The target is a band gap of 4.651 eV, within 0.200 eV, among 11 crystals of space group P6_3/mmc. We evaluate the candidates singly with PBE0 in Quantum ESPRESSO 7.5. We take the crystal structures as relaxed with PBEsol and do not relax them again. For every candidate, we know the mean atomic mass in advance, as the table shows.

```
candidate,mean atomic mass (u)
CsCdBr3,97.01
CsBr,106.41
NaYO2,35.97
Li3P,12.95
LiS,19.50
RbBr,82.69
LiO,11.47
Si,28.09
YAgO2,57.19
LiYO2,31.96
YAuO2,79.47
```

Earlier results for crystals of space group P6_3/mmc show that those with a higher mean atomic mass mostly have a larger band gap. This guides the choice of candidates. For Li3P, the first candidate, we obtain a band gap of 1.943 eV. The value falls short, so we move to RbBr, with a higher mean atomic mass of 82.69 u. It returns 5.878 eV. A linear estimate from the last two results suggests a mean atomic mass of about 60.94 u. Among those left, YAgO2 is nearest, at 57.19 u. Its result is 4.730 eV. This crystal is the one the search looks for, so it ends here.